This section searches 11 films with (010) faces for an ionisation energy of 7.64 eV, with a tolerance of 0.10 eV. Each candidate is calculated in turn with PBE using ABINIT.

The band gap of the candidates, as obtained in earlier calculations, is summarised in the following table.

```
candidate,crystal structure,film,band gap (eV)
Si2GeN4(010),P2_1/m,6.0 Å,1.56
AlGaIn2N4(010),Cm,5.0 Å,0.70
Al2Ga2AsP3(010),Cm,3.9 Å,2.04
GaAl3N4(010),Cm,4.7 Å,1.78
AlGaInP3(010),Cm,4.0 Å,2.04
In3SbP2(010),Imm2,13.1 Å,0.39
ZrO2(010),P2_1/c,10.5 Å,1.99
TiSiO4(010),Pmn2_1,9.0 Å,2.91
AlGa2P2N(010),Cm,7.3 Å,1.74
Ta2O5(010),Pmmn,6.6 Å,1.96
CaMgF4(010),Cmmm,14.3 Å,5.79
```

Among films with (010) faces, a larger band gap mostly goes with a higher ionisation energy, according to earlier results. The search makes use of this.

1. For Ta2O5(010), the first candidate, the calculation gives 5.62 eV.
2. The result lies below the target. The search therefore moves to TiSiO4(010), whose band gap is larger at 2.91 eV, and obtains 7.59 eV.

This is the crystal that was looked for, and the search ends.